The search covers 10 crystals that contain indium. Target: a minimum direct gap of 1.753 eV, within 0.100 eV. Each candidate is calculated in turn, with r2SCAN in GPAW.

For every candidate, the mean atomic mass is already known:

| candidate | structure | mean atomic mass (u) |
|---|---|---|
| ScInCu2O4 | P-3m1 | 44 |
| Al5InP6 | C222 | 36 |
| AlGa4InSb6 | Cm | 96 |
| YAlIn2N4 | Pmm2 | 50 |
| Sc2AlInO6 | P-6m2 | 33 |
| Hf2InAgO6 | I-42m | 68 |
| ScGa2InO6 | R3 | 40 |
| NaInTe2 | I4/mcm | 98 |
| ScInCu2O4 | P2/m | 44 |
| AlIn3As2N2 | C2 | 69 |

The choice is guided by earlier results for crystals that contain indium. There, a higher mean atomic mass usually means a smaller minimum direct gap.

The search starts with Sc2AlInO6. The result is 3.253 eV. The result exceeds the target. So the search moves to a higher mean atomic mass, picking Hf2InAgO6 (68 u). The result is 1.695 eV. This crystal fits the requirement. No further candidates are needed.